**Setting the density of Nb (bcc) through adjustment of the biaxial strain in the (001) plane**

The question addressed here is which biaxial strain in the (001) plane gives Nb (bcc) a density of 8.377 g/cm³, to within 0.010 g/cm³. Runs are carried out with optB88-vdW in CP2K. It should be borne in mind that the workflow permits runs at -1, 0, +1 and +2 % alone.

At 0 %, the starting point, the result is 8.440 g/cm³.

It is known that stretching a crystal usually lowers its density. With the present value too high, the search therefore moves to +2 %, which returns 8.313 g/cm³.

On a linear estimate from the two most recent runs, the target lies near +1.0 %. A run at +1 %, the nearest available setting, gives 8.375 g/cm³.

This is within tolerance of the target, so the search ends here.